Among 12 crystals of three elements, one with a maximum zone-centre phonon frequency without LO shift of 159 cm⁻¹, within 9 cm⁻¹, is sought. Calculations with PBE+D3(BJ) in GPAW 26.7.0 are run one candidate at a time.

We start from known values of the volume per atom. Earlier calculations give them for all candidates, as listed below.

| candidate | structure | volume per atom (Å³) |
|---|---|---|
| BiClO | P4/nmm | 18.65 |
| AlAgCl4 | C2/m | 22.34 |
| ReSeS | P-3m1 | 17.87 |
| Sb2TeSe2 | R-3m | 27.73 |
| GaInSe2 | R3m | 26.64 |
| GePbP2 | P3m1 | 26.91 |
| HfSeS | P2_1/m | 23.03 |
| GaAlAs2 | P3m1 | 22.99 |
| GaInTe2 | P6_3mc | 32.35 |
| ZnCd2I6 | P-3m1 | 34.20 |
| SrSnO2 | P4mm | 16.76 |
| LiGaSe2 | P-6m2 | 24.18 |

Earlier results for crystals of three elements show a trend. Those with a larger volume per atom mostly have a lower maximum zone-centre phonon frequency without LO shift. We use this to guide the choice. We start with GaInSe2, which gives 268 cm⁻¹. This is too high, so the next candidate has a larger volume per atom: GaInTe2, with 32.35 Å³. It gives 247 cm⁻¹. Too high. A crystal with a larger volume per atom is next. ZnCd2I6 has 34.20 Å³ and gives 162 cm⁻¹. This matches the target of 159 cm⁻¹. The search stops with this crystal.